How the strain along [010] under uniaxial stress sets the density of HfNbSi2Ge2 (C2)

To find the strain along [010] under uniaxial stress for which the density of HfNbSi2Ge2 (C2) equals 8.089 g/cm³ within 0.006 g/cm³, we run a series of PBE calculations in GPAW 26.7.0. We can run calculations at -1, -0.5, 0, +0.5 and +1 %, and at no other settings.

The search begins at 0 %, with a result of 8.030 g/cm³. So far the value is too low. Since stretching a crystal usually lowers its density, the next run moves to the side that this points to, with -1 %, and gives 8.093 g/cm³. This meets the tolerance, and the search ends here, having taken two runs in total. If we interpolate between the runs, the point where the result equals 8.089 g/cm³ lies near -0.937 %.